At which biaxial strain in the plane normal to [001] does the volume per atom of WC (P-6m2) come to 10.23 Å³, within 0.02 Å³? This is answered with calculations using PBEsol in the unnamed code. The choice is limited to -4.73, -0.37, 0 and +3.69 %, because runs were possible only at these settings.

At 0 %, the first calculation gives 10.29 Å³. Up to this point the value was too high. It is known that stretching a crystal usually gives it more volume, so the search moved to -4.73 % and obtained 9.53 Å³. A linear estimate from the last two runs puts the target at about -0.37 %, so the next run is at -0.37 %, the nearest setting available. It gives 10.23 Å³. The difference from the target is within the tolerance, and the search was complete after three runs.